Sought: the biaxial strain in the (001) plane that gives Mn4ZnCdO8 (F222) a volume per atom of 11.240 Å³, within 0.020 Å³. All runs were made with PBEsol in Quantum ESPRESSO 7.5. No settings other than -1.5, 0, +1.5 and +3 % were considered in the calculations.

The first run, at +1.5 %, gives 11.289 Å³. The next run used -1.5 %, which gave 11.124 Å³. This setting was chosen on the side indicated by physics, since stretching a crystal usually gives it more volume and the preceding value was too high.

The target is estimated at about +0.6 % by a straight line through the two latest runs. The nearest setting that can be used is 0 %, and it gives 11.211 Å³. The closest result, 11.211 Å³, was obtained with 0 %, but it lies outside the tolerance, as does the result for the other neighbouring setting. Of the two settings, 0 % and +1.5 %, neither reaches 11.240 Å³, which lies between their results. Linear interpolation gives about +0.6 %.

A complete record of the runs, arranged in the order in which they were made, is given in the table below.

```
strain (%)  volume per atom (Å³)
1.5                       11.289
-1.5                      11.124
0                         11.211
```